For ScGe2SbTe5 (P3m1), I searched for the strain along [11-20] under uniaxial stress that sets its uniaxial stress to -0.6 GPa, within 0.1 GPa, using rev-vdW-DF2 in VASP 6.6.1. Only the following settings could be computed: -1, -0.5, +0.5 and +1 %.

At -0.5 %, the result is -0.3 GPa.

So far the value was too high. It is well established that more stretching needs more tensile stress, so the next setting to try was -1 %, and it gave -0.6 GPa. This falls within the tolerance, and I stopped there.